**Finding a set mean nearest-neighbour distance among crystals of space group Amm2**

This search covers 14 crystals of space group Amm2. The target mean nearest-neighbour distance is 2.49 Å, within 0.02 Å. Candidates are calculated one after the other with SevenNet-0 in SevenNet. Each candidate's mean atomic mass is already available:

```
candidate    mean atomic mass (u)
Nb2VRu3Si3                  69.36
ScCuSn2O6                   44.19
Ti3CoPd2Ge3                 70.36
Cd4TeSeS2                   90.04
Ba2NbBiO6                   67.25
SiGe6Pb                     83.88
CsPbF3                      79.42
Sr2NbBiO6                   57.31
Ga4SbAsP2                   67.19
Ge15C                       68.84
Ga3InP4                     55.99
NaLiTa2O6                   48.78
Sc3CdAg2Sn3                 91.02
Ca2NbBiO6                   47.80
```

For crystals of space group Amm2, earlier results link mean atomic mass and mean nearest-neighbour distance. A higher mean atomic mass mostly comes with a larger mean nearest-neighbour distance. The choice below follows this. Ga3InP4 is calculated first. The mean nearest-neighbour distance is 2.41 Å. This is too low. The next choice is Sr2NbBiO6, whose mean atomic mass is higher, at 57.31 u. It gives 2.05 Å. This step went away from the target, although the rule of thumb said otherwise. So the mean atomic mass does not explain everything. Sr2NbBiO6 is set aside, and the search continues. Since the result is too low, the next candidate should have a higher mean atomic mass. We take SiGe6Pb (83.88 u) and get 2.53 Å. A linear estimate places the target near a mean atomic mass of 81.67 u. The next candidate is CsPbF3 (79.42 u), the closest of those remaining, with a result of 2.60 Å. The result of CsPbF3 contradicts the rule of thumb. It lies further from the target. The mean atomic mass is not the only factor. The search goes on. Since the value exceeded the target, the next candidate had a lower mean atomic mass. This was Ti3CoPd2Ge3 (70.36 u), which gave 2.49 Å. This crystal is the one sought. The search ends.